This section determines the thickness of a film with (111) faces for which Pt (fcc) has a density of states near the Fermi level of 2.089 states/eV per atom, with a tolerance of 0.010 states/eV per atom. The calculations were done with GPAW at the PBE level. Geometry relaxation had been carried out with PBEsol and was not repeated here. Runs are limited to 6.8, 11.4, 15.9 and 20.5 Å.

A first calculation at 15.9 Å yields 1.868 states/eV per atom. The value is too low, and the direction of change is not yet known, so a second run is made at 20.5 Å, giving 1.839 states/eV per atom. The result moved away from the target. A run on the opposite side, at 11.4 Å, yields 1.988 states/eV per atom. Continuing in the same direction, a run at 6.8 Å gives 2.091 states/eV per atom. This meets the target of 2.089 states/eV per atom within the tolerance, and the search stops here.